This search concerns ZnS (wurtzite) and its mean nearest-neighbour distance. The target is 2.2783 Å, with a tolerance of 0.0030 Å. The setting to vary is the pressure, and the runs use PBEsol in VASP 6.6.1. The available settings are limited to 0, 2.5, 5 and 7.5 GPa.

The first run is at 0 GPa. It gives 2.3201 Å.
At this point the value is too high. The relevant fact is that pressure usually brings the atoms closer together. This points to 5 GPa as the next setting. The run gives 2.2776 Å.
The result falls inside the tolerance. The search is complete.
By interpolation, the setting for exactly 2.2783 Å is about 4.92 GPa.